## Search over number of layers for a target band gap of HfSeS (P3m1)

At which number of layers does the band gap of HfSeS (P3m1) reach 0.624 eV, within 0.020 eV? Calculations with LDA in SIESTA are used to find it. Geometries were taken from a prior relaxation with PBE+D3(BJ). Calculations are limited to 1, 2, 3 and 5 layers.

The first run, at 3 layers, gives 0.368 eV. Too low. To find the direction, a second run follows at 5 layers, giving 0.168 eV.

The direction was wrong. Going to the other side, at 2 layers, gives 0.478 eV. Still short of the target in the same direction, so the next run is at 1 layer. It gives 0.627 eV. This matches the target within tolerance. Four runs in total.

The runs are summarized below in the order in which they were performed.

```
layers  band gap (eV)
3               0.368
5               0.168
2               0.478
1               0.627
```